**Dependence of the lattice parameter a of Rb (bcc) on the share of Rb replaced by Na**

At what share of Rb replaced by Na does the lattice parameter a of Rb (bcc) come to 5.3585 Å, within 0.0900 Å? To find out, calculations were run with PBEsol in Quantum ESPRESSO. Calculations are available only at the settings 0, 33.3, 66.7, 83.3 and 100 %.

The first run, at 33.3 %, gives 5.1239 Å. This is too low. A single run does not show which way the setting should move, so a second run is made at 66.7 %. It gives 4.6812 Å. A linear estimate from the last two results places the target near 16 %. The closest setting that can be used is 0 %, and it yields 5.5671 Å. No setting satisfies the tolerance in this case. The results for 0 % and 33.3 %, which are neighbours among the available settings, bracket the target of 5.3585 Å without either coming close enough. The best of them is 0 %, with 5.5671 Å. On a straight line between the two results, the target corresponds to about 16 %.